### Finding the pressure at which Rb2SrSnIBr5 (Pmmm) reaches a given band gap

Using SCAN in VASP 6.6.1, we search for the pressure at which the band gap of Rb2SrSnIBr5 (Pmmm) lies within 0.02 eV of 1.28 eV. Before these calculations, the structures were relaxed with PBEsol, a different method. In this exercise the calculations can be carried out only at the settings 0, 0.5, 1 and 2 GPa, so the answer must be chosen from among these values.

At 0 GPa, the starting point, the result is 1.38 eV. The value from the first run, made at an extreme setting, is too high. Because no setting lies further out on that side, the search must turn toward the others, and the next run, with 1 GPa, gives 1.19 eV. Drawing a straight line through the last two results, we expect the target near 0.53 GPa. We therefore run at 0.5 GPa, the closest setting available, and obtain 1.28 eV. Since this is close enough to the target of 1.28 eV, no further runs are needed.